This search looks for the pressure at which the volume per atom of Si (Pm-3m) comes to 15.99 Å³, within 0.06 Å³, using MACE-MPA-0 in MACE. Only the settings 0, 2.5, 5 and 10 GPa are available for runs.

At 5 GPa, the first calculation yields 15.32 Å³. Because pressure lowers the volume per atom, a result that is too low points to 2.5 GPa as the next setting. That run gives 15.63 Å³. A straight line through the two latest results meets the target near −0.4 GPa, so the next run uses 0 GPa and returns 15.96 Å³. That is within the tolerance, which ends the search after three runs.